Calculations with r2SCAN in the unnamed plane-wave code were used to find at which strain along [111] under uniaxial stress the Fermi velocity of TiN (rock salt) came to 7.205 ×10⁵ m/s, within 0.007 ×10⁵ m/s. Only the settings -2, -1, 0, +1 and +2 % were open to calculation.

At +2 %, the starting point, the result was 7.134 ×10⁵ m/s. The first run, at an extreme setting, had fallen short of the target. With only one direction open, 0 % came next. Its result was 7.266 ×10⁵ m/s. A straight line through the last two runs reached the target at about +0.9 %. The nearest available setting, +1 %, gave 7.201 ×10⁵ m/s. The target of 7.205 ×10⁵ m/s was thereby met within the tolerance, and the search ended after three runs.